The aim is to identify the pressure for which the lattice parameter a of PbTe (rock salt) equals 6.435 Å to within 0.004 Å. This is addressed by calculations with Quantum ESPRESSO 7.5 at the PBEsol level. Only the settings 0, 0.5, 1 and 2 GPa could be sampled in the runs.

The initial run is performed at 2 GPa and gives 6.349 Å. The last value was found to be too low. This points to the side of 1 GPa, because pressure usually shortens the lattice parameters, and a value of 6.390 Å was obtained with that setting. A straight line through the last two results reaches the target at about -0.10 GPa. The nearest available setting, 0 GPa, gives 6.435 Å. The result therefore agrees with the target of 6.435 Å within the tolerance, so no further runs were made. In total, three runs were required.